Selection of a crystal by transverse speed of sound from crystals of space group P-4m2

To find which of 11 crystals of space group P-4m2 reaches a transverse speed of sound of 1.33 km/s to within 0.09 km/s, candidates were calculated in turn using PET-OMat-S as implemented in UPET.

The mean nearest-neighbour distance of each candidate is known from earlier calculations and is listed in the following table.

| candidate | mean nearest-neighbour distance (Å) |
|---|---|
| CrFeN2 | 1.86 |
| Hg2TeSe | 2.78 |
| Zn2TeSe | 2.55 |
| Hf2CoNi3Si4 | 2.38 |
| Pt2NCl | 2.15 |
| MgHgS2 | 2.50 |
| Li12WMoN8 | 1.98 |
| Si3Sn | 2.45 |
| Cd2TeSe | 2.75 |
| TiPt2Mo5 | 2.56 |
| Mn4GaCo2Si | 2.45 |

The choice was guided by earlier results for crystals of space group P-4m2, in which a larger mean nearest-neighbour distance usually accompanied a lower transverse speed of sound. For CrFeN2, the first crystal calculated, the transverse speed of sound is 2.79 km/s. The result lies above the target, and the search moves to a larger mean nearest-neighbour distance. For Hf2CoNi3Si4 (2.38 Å) the calculation yields 2.92 km/s. For Hf2CoNi3Si4, the value went in the opposite direction to that expected, so the mean nearest-neighbour distance alone does not determine the outcome. Since the value exceeds the target, the next candidate is Cd2TeSe, whose mean nearest-neighbour distance is larger at 2.75 Å. Its result is 1.62 km/s. The value being too high, the search turns to Hg2TeSe, which has a larger mean nearest-neighbour distance (2.78 Å). Its calculated value is 1.37 km/s. This crystal is therefore the one that was sought, and the search ended there.